# A crystal with a target minimum direct gap among crystals that contain arsenic

This section asks which of 13 crystals that contain arsenic reaches a minimum direct gap of 0.9 eV, to within 0.1 eV. Candidates are calculated one by one with PBE in SIESTA.

For each candidate, the volume per atom is available from earlier calculations. The table that follows gives these values.

```
candidate          volume per atom (Å³)
CaZn2As2 (P-3m1)                   21.2
Al3As2P (Imm2)                     22.8
AlIn2AsP2 (I-4m2)                  25.6
Ga3AlAs4 (R3m)                     24.1
K2Be2SbAs (P-6m2)                  25.5
In5AsP4 (I-4m2)                    27.5
LuGaAsP (Pmm2)                     26.8
BAs (zinc blende)                  14.3
Al4AsP3 (Amm2)                     21.7
In8AsP7 (Cm)                       27.2
LiAsF6 (R-3)                       12.4
Al2GaIn2As5 (C2)                   26.2
Al2InAsP2 (Imm2)                   23.7
```

Within crystals that contain arsenic, earlier results show a trend. Those whose volume per atom is larger mostly have a minimum direct gap that is smaller. This trend guides which candidate is taken next.

Beginning with Al3As2P, the calculated minimum direct gap is 1.7 eV.

Since the result is too high, AlIn2AsP2 is chosen next for its larger volume per atom of 25.6 Å³. It yields 0.8 eV.

AlIn2AsP2 gives 0.8 eV, which meets the target. In total, two runs were needed.